At which pressure does the effective electron mass of AlBN2 (P-6m2) reach 0.62 mₑ, to within 0.01 mₑ? Calculations with PBE+D3(BJ) in CP2K can answer that. Runs are possible at 0, 0.5, 1, 1.5 and 2 GPa, and at no other settings.

At 1 GPa, the starting point, the result is 0.68 mₑ. Too high, then. To learn which way the value moves, a second calculation at 2 GPa follows, and it yields 0.62 mₑ. That meets the target: at 2 GPa, the value is 0.62 mₑ, after two runs in all.